**Finding the right maximum zone-centre phonon frequency without LO shift among crystals that contain silver**

Calculations with PET-OMat-S in UPET, made one candidate at a time, are used to find which of 12 crystals that contain silver reaches a maximum zone-centre phonon frequency without LO shift of 236.5 cm⁻¹, within 5.0 cm⁻¹.

The table that follows sets out the volume per atom for each candidate, taken from earlier calculations.

| candidate | structure | volume per atom (Å³) |
|---|---|---|
| Al3Cu3Ag2 | C2/m | 14.658 |
| NiAg3 | Cu3Au type | 15.960 |
| NiAgRu2 | P4/mmm | 13.925 |
| AgW2 | CdI2 type | 16.447 |
| GaAgSi | half-Heusler | 19.020 |
| Zn3Ag3Pb2 | Pmm2 | 20.919 |
| Sm2AgAuSb4 | P-4m2 | 25.161 |
| AgPdSn | I4/mmm | 19.276 |
| ZrAgGe | I4/mmm | 18.754 |
| Al2Cu3Ag3 | Pmm2 | 14.853 |
| CoCu5AgPt | Pmm2 | 12.995 |
| Na5AgTe3 | P-62m | 33.751 |

For crystals that contain silver, past results indicate that the volume per atom and the maximum zone-centre phonon frequency without LO shift tend to move in opposite directions. A larger volume per atom therefore points to a lower maximum zone-centre phonon frequency without LO shift, which informs the next choice. First up is Na5AgTe3: its maximum zone-centre phonon frequency without LO shift comes out at 192.0 cm⁻¹. Too low, so we turn to a smaller volume per atom, choosing Sm2AgAuSb4 (25.161 Å³), which gives 146.0 cm⁻¹. Sm2AgAuSb4 goes the wrong way, which shows that the volume per atom alone does not decide the outcome. The search continues. To bring the value up, the next choice has a smaller volume per atom: NiAgRu2, at 13.925 Å³, giving 234.1 cm⁻¹. This crystal is the one the search set out to find.